The question is at which biaxial strain in the (0001) plane the density of Nd2SeO2 (P-3m1) reaches 6.670 g/cm³, within 0.020 g/cm³. I answer it with PBE calculations in VASP. I can run the calculations only at the following settings: -2, -1, 0, +1 and +2 %.

My first calculation is at 0 %, with a result of 6.864 g/cm³.
The last run left the value too high. Given that stretching a crystal usually lowers its density, the next setting should be +1 %. With it I get 6.780 g/cm³.
The linear estimate from the last two runs is about +2.3 %. The closest setting is +2 %. It gives 6.673 g/cm³.
That meets the target of 6.670 g/cm³ within the tolerance, and the search ends after three runs.

All runs described so far are summarized below in the order in which I carried them out.

```
strain (%)  density (g/cm³)
0                     6.864
1                     6.780
2                     6.673
```